The question: at which share of Zn replaced by Mg does the bulk modulus of Zn3CdO4 (Amm2) reach 119 GPa, within 1 GPa? We answer it with PBEsol calculations in VASP. Only 0, 33.3, 66.7 and 100 % can be used as settings.

The first run is at 66.7 %. It gives 112 GPa. Too low. With one point the direction is unclear. A second run at 100 % gives 107 GPa.

Draw a straight line through the last two points. It hits the target near 20 %. The next run is at 33.3 % and gives 114 GPa. Right direction, too short a step. Next run: 0 %. Result: 119 GPa. This meets the target of 119 GPa. The search took four runs.